This part looks for a crystal among 11 crystals of space group I4/mcm whose longitudinal speed of sound is 4.5 km/s, with a tolerance of 0.1 km/s. Candidates are calculated one after the other with PBEsol, using VASP 6.6.1.

The table below lists the volume per atom of each candidate, taken from earlier calculations.

```
candidate  volume per atom (Å³)
InAgI2                     31.3
KHF2                       13.3
SrS2                       23.1
Al2Cu                      14.5
KBrF4                      17.6
In2Rh                      19.5
CsInSe2                    32.4
SrTe2                      33.5
In2Ir                      19.7
In2Co                      18.3
KInTe2                     33.3
```

Earlier results for crystals of space group I4/mcm show that those with a larger volume per atom mostly have a lower value of the longitudinal speed of sound. This was used to guide the choice of candidates. For the first candidate, InAgI2, the calculated longitudinal speed of sound is 2.4 km/s. The result lies below the target, so In2Co is tried next, as its volume per atom is smaller (18.3 Å³). It gives 3.7 km/s. This is too low, so the next candidate has a smaller volume per atom: KHF2, with 13.3 Å³. It gives 4.5 km/s. With this value inside the tolerance, this crystal is the one that was looked for.